# Matching a wanted refractive index among crystals that contain carbon

Can one of 14 crystals that contain carbon reach a refractive index of 1.814? A match within 0.050 counts. We test candidates one after another with PBEsol, run in Quantum ESPRESSO 7.5. Earlier calculations supply one number per candidate: its minimum direct gap. The table gives these numbers.

\begin{tabular}{lr}
\hline
candidate & minimum direct gap (eV) \\
\hline
NaCNO (R3m) & 4.573 \\
GeC (P3m1) & 3.152 \\
GeC5 (P3m1) & 2.492 \\
KTeCN (Pbcm) & 2.586 \\
BiCN2F (Cmcm) & 1.505 \\
CdCO3 (R-3c) & 3.682 \\
Si2SnC3 (Cmc2\_1) & 2.450 \\
Si3SnC4 (P-43m) & 1.767 \\
CaCO3 (R-3c) & 5.136 \\
BaC2 (I4/mmm) & 2.123 \\
GeC (zinc blende) & 3.416 \\
LiBC (P6\_3/mmc) & 1.353 \\
SiSnC2 (P-4m2) & 2.015 \\
CO2 (P4\_12\_12) & 6.714 \\
\hline
\end{tabular}

Among crystals that contain carbon, a larger minimum direct gap mostly goes with a lower refractive index, according to earlier results. The search uses this to pick the next candidate.

CaCO3 comes first. It gives 1.672. That falls short. Next is NaCNO, whose minimum direct gap is smaller at 4.573 eV. The calculation yields 1.487. This goes the wrong way. NaCNO did not follow the trend, which shows that the minimum direct gap alone does not decide. We continue. To bring the value up, we need a smaller minimum direct gap. CdCO3 has 3.682 eV and gives 1.849. CdCO3 meets the target of 1.814, with 1.849. The search took three runs.